**Tuning the in-plane stress of RuSn2 (I4/mcm) by adjusting the biaxial strain in the (110) plane**

Our target is an in-plane stress of -2.3 GPa for RuSn2 (I4/mcm), within 0.5 GPa, and the setting to vary is the biaxial strain in the (110) plane. Each run is an r2SCAN calculation in the unnamed plane-wave code. The choice is limited, as the calculations can be carried out only at -2, -1, +1 and +2 %.

A first calculation at +2 % comes out at 4.3 GPa.

At this point the value is too high. It is well established that more stretching needs more tensile stress, so +1 % is the sensible next step. It gives 2.3 GPa.

On a straight line through the last two points, the target falls at about -1.3 %. The closest setting we can use is -1 %, and it yields -2.6 GPa.

The result is within the tolerance, so the search finishes after three runs.